### Finding the thickness of a film with (11-20) faces that gives InN (wurtzite) a desired mean nearest-neighbour distance

For InN (wurtzite), the thickness of a film with (11-20) faces is sought at which its mean nearest-neighbour distance comes to 2.1008 Å, within 0.0010 Å, by means of r2SCAN calculations performed with the unnamed plane-wave code. Calculations are available only at 5.4, 7.2, 9 and 10.7 Å, so the answer can be given only in terms of these settings.

The first run, at 9 Å, gives 2.1173 Å.

The value lies above the target, but one run alone cannot show which way to go, and a second run at 5.4 Å therefore follows. It gives 2.0937 Å.

Because the results at 5.4 Å and 9 Å lie on either side of the target, 7.2 Å, a setting between the two, is chosen next, and it gives 2.1002 Å.

No further calculation is required, as this result already lies within the tolerance.